### Finding the strain along [001] under uniaxial stress at which ZrTiN2 (P2/m) reaches a target volume per atom

We want the strain along [001] under uniaxial stress at which ZrTiN2 (P2/m) has a volume per atom of 11.016 Å³. A tolerance of 0.008 Å³ is allowed. The runs use MACE-MPA-0 in MACE. Runs are possible only at -1.2, 0, +1.2 and +2.4 %.

We start at +2.4 %. The result is 11.062 Å³.

The value so far is too high. Since stretching a crystal usually gives it more volume, the next setting is 0 %. It gives 10.961 Å³.

Draw a straight line through the last two points. It hits the target near +1.3 %. The next run is at +1.2 % and gives 11.012 Å³.

The result lies within the tolerance, so the search is over.